Question: at which biaxial strain in its plane does the minimum direct gap of GeS2 (single layer) reach 1.49 eV, within 0.01 eV? Calculations with PBE in Quantum ESPRESSO 7.5 answer it. Runs are possible only at -0.8, 0, +0.8 and +1.6 %.

The first try uses 0 % and yields 1.59 eV. The value lies above the target, and a single point gives no direction. We therefore try −0.8 % and get 1.64 eV. A linear estimate places the target at about +1.60 %. Since +1.6 % is the nearest available setting, the next run uses it and gives 1.49 eV. With this result inside the tolerance, the search ends. It takes three runs in all.